Suppose we need La2TaNbO8 (C2) with a volume per atom of 13.602 Å³, within 0.020 Å³. Which biaxial strain in the (100) plane achieves this? Calculations with PET-OMat-S+D3(BJ) in UPET will tell. Calculations are available only at the following settings: -2.25, -1.5, -0.75 and 0 %.

The first run, at -2.25 %, gives 13.487 Å³. Recall that stretching a crystal usually gives it more volume. The value so far being too low, the next run takes -1.5 %, and the result is 13.609 Å³. That value lies close enough to the target of 13.602 Å³, and the search stops after two runs. An interpolated estimate for exactly 13.602 Å³ is about -1.543 %.